Using PET-MAD-S 1.6 in UPET 0.3.1, I calculate the maximum zone-centre phonon frequency without LO shift of one candidate at a time until one of 14 crystals of space group R-3m reaches 183 cm⁻¹, within 20 cm⁻¹.

The table shows the volume per atom of the candidates, taken from earlier calculations.

```
candidate,volume per atom (Å³)
Li3AgSe2,17.665
Nb3Mo2N5,10.556
Zn2TeSe,21.058
LiSn2As2,23.542
TaSiB2,11.042
ZnPbS2,20.962
Mg4GaSb,24.008
Zn6Bi3As,25.282
Mg4SiGe,21.297
In2TeS,26.298
Y5Al2N7,12.846
Ag4AsF,17.320
AlCuTe2,22.666
Y4GaN5,13.587
```

Among crystals of space group R-3m, a larger volume per atom mostly goes with a lower maximum zone-centre phonon frequency without LO shift, as earlier results show. This tells me which candidate to try.

1. My first calculation is for Nb3Mo2N5, and it gives 539 cm⁻¹.
2. Since the value is too high, I choose a crystal with a larger volume per atom, namely Mg4SiGe at 21.297 Å³. Its result is 293 cm⁻¹.
3. A straight line through the last two results puts the target at a volume per atom of about 26.100 Å³. Of the crystals left, In2TeS comes nearest, with 26.298 Å³, and it gives 134 cm⁻¹.
4. A linear estimate based on the last two results points to a volume per atom of about 24.757 Å³. With 25.282 Å³, Zn6Bi3As is the closest candidate left. It gives 180 cm⁻¹.

The result for Zn6Bi3As, 180 cm⁻¹, lies within the tolerance, so I stop here.